Among 14 crystals that contain zinc, we look for one with a longitudinal speed of sound of 4.399 km/s, within 0.090 km/s. Each candidate is calculated in turn with PET-MAD-S 1.6 in UPET.

The candidates and their volumes per atom, as found in earlier calculations, are these:

```
candidate      structure  volume per atom (Å³)
Zn4TeSe3            Pmm2                  24.1
La2MgZn           P4/mmm                  28.9
ZnCdSeS             Pmm2                  23.9
ZnS2                Pa-3                  17.5
Zn3Br4F2          I4/mmm                  24.2
ZnBePb2As4            P1                  25.1
Zn3Cd3Te4Se2          Pm                  29.6
Zn4TeSe3              Cm                  24.2
HfZn3Ga3            R-3m                  17.8
ZnAl4Pd             R-3m                  17.3
ZrZn3         Cu3Au type                  16.4
Zn2InN              Cmcm                  16.0
Zn2Sn2SbAsP2          P1                  25.3
ZnAg2SnS4         Pmn2_1                  23.0
```

Previous work on crystals that contain zinc shows that their volumes per atom and longitudinal speeds of sound mostly move in opposite directions, which guides the selection.

Starting with Zn4TeSe3 (Pmm2), we obtain a longitudinal speed of sound of 4.174 km/s. Since the value falls short of the target, ZnAg2SnS4 follows, with a smaller volume per atom of 23.0 Å³. It yields 4.015 km/s. Against the rule of thumb, ZnAg2SnS4 lies further from the target. Other factors than the volume per atom play a part, and we go on. To raise the result, we choose ZnS2, whose volume per atom of 17.5 Å³ is smaller. The calculation gives 5.696 km/s. To lower the result, we choose HfZn3Ga3, whose volume per atom of 17.8 Å³ is larger. The calculation gives 4.337 km/s. The search stops here, since this crystal meets the requirement. It took four runs.